At which pressure does the lattice parameter b of NbWMoSi6 (Imm2) reach 7.8579 Å, within 0.0040 Å? We answer this with r2SCAN calculations in VASP. Calculations are available only at 0, 2, 4 and 8 GPa.

The first run, at 0 GPa, gives 7.9341 Å. With the value too high, the next step follows from physics: pressure usually shortens the lattice parameters. Hence 4 GPa, giving 7.8945 Å. A straight line through the last two runs reaches the target at about 7.7 GPa. The nearest available setting, 8 GPa, gives 7.8582 Å. This satisfies the tolerance, and the search is complete after three runs.